Zr2HfTiO8 (P-4m2), band gap. Want 2.700 eV, within 0.006 eV. Will scan pressure. optB86b-vdW+U calculations in VASP 6.6.1. Note on geometry. Relaxed earlier with PBE, a different method. We can compute at 0, 4, 8 and 16 GPa and at no other settings.

Started at 0 GPa. Result: 2.665 eV. The first run used the setting at one end of the range. Its value was too low. Only settings on one side are left, so 8 GPa is next. It gives 2.730 eV.

A line through the last two points hits the target near 4.3 GPa. Closest option is 4 GPa. Got 2.699 eV. This meets the target of 2.700 eV. Done after three runs.